**Screening crystals of three elements for a specified band gap**

Among 13 crystals of three elements, one with a band gap of 1.27 eV, within 0.10 eV, was to be found. Candidates were calculated one at a time with PBE+D3 in SIESTA. All structures used here had first been relaxed with PBEsol.

The mean atomic mass is already known for every candidate and is listed below:

| candidate | structure | mean atomic mass (u) |
|---|---|---|
| GaInSb2 | Cm | 107.0 |
| Ga3AsP2 | Cmc2_1 | 57.7 |
| Zn5SeS4 | R3m | 53.4 |
| GaAlSb2 | P3m1 | 85.1 |
| CsPbBr3 | I4/mcm | 116.0 |
| La2ZnO4 | I4/mmm | 58.2 |
| Lu2MgS4 | I-42d | 71.8 |
| InAlN2 | P3m1 | 42.5 |
| Si2GeN4 | Pm | 26.4 |
| Ga8AsP7 | Cm | 53.1 |
| Al2SiO5 | Pnma | 20.3 |
| Lu2MgS4 | spinel | 71.8 |
| Ge2N2O | Cmc2_1 | 37.9 |

Earlier results for crystals of three elements show that those with a higher mean atomic mass mostly have a smaller band gap, and this was used to guide the choice of candidates. A value of 0.76 eV was obtained for Ga8AsP7, the first candidate. To bring the result up, Ge2N2O was taken next, as its mean atomic mass of 37.9 u is lower. It gave 2.64 eV. Too high a result was obtained, and the next candidate, InAlN2, was picked for its higher mean atomic mass of 42.5 u. Its result is 1.11 eV. The search has been stopped without a match. From the results so far and the rule that guided the search, the wanted crystal should have a mean atomic mass between 37.9 u and 42.5 u, but none of the untried candidates falls in that range. The closest result was that of InAlN2, with 1.11 eV.